For Si (diamond), the band gap is to be brought to 1.03 eV, within 0.05 eV, by varying the thickness of a hydrogen-capped film with (001) faces. Calculations with PBE in VASP supply the values. Only the settings 5.5, 8.2, 10.9 and 13.7 Å can be computed.

Run one is made at 10.9 Å and gives 1.20 eV.
The value is above the target, but the direction of change is not yet known. At 13.7 Å, a second run gives 1.04 eV.
With the target at 1.03 eV, the result falls within the tolerance. The search therefore stops.